Finding a given band gap among crystals that contain magnesium

Candidates: 11 crystals that contain magnesium. Target band gap 1.2 eV ± 0.1 eV. One calculation per candidate, HSE06@PBE, GPAW. Geometry from a prior relaxation with r2SCAN. Mean atomic mass of each candidate, already known:

```
candidate,mean atomic mass (u)
MgGeN2 (R-3m),31.2
MgTe (wurtzite),76.0
MgZn5Se3S3 (P3m1),57.0
MgSiSb2O8 (Amm2),35.3
MgCdSeS (P3m1),61.9
MgZnO2 (P-3m1),30.4
Mg2SiO4 (spinel),20.1
MgHg4S5 (I-4),98.7
MgZnS2 (R3m),38.5
Mg4ZnCdO6 (Cm),30.9
NaMgBO3 (C2/c),17.7
```

The choice of candidates relies on earlier results for crystals that contain magnesium, in which a higher mean atomic mass has mostly come with a smaller band gap.

Run 1, Mg4ZnCdO6: band gap 3.4 eV. Above target, so higher mean atomic mass next: MgCdSeS, mean atomic mass 61.9 u, gives 2.6 eV. Too high, so the search moves to a higher mean atomic mass. MgTe, with 76.0 u, gives 3.2 eV. Against the heuristic: MgTe is further from the target. Mean atomic mass is not all that counts. Continuing. Since the result exceeds the target, I choose MgHg4S5, with a higher mean atomic mass of 98.7 u. It yields 1.1 eV. Accepted as the crystal looked for. Total: four runs.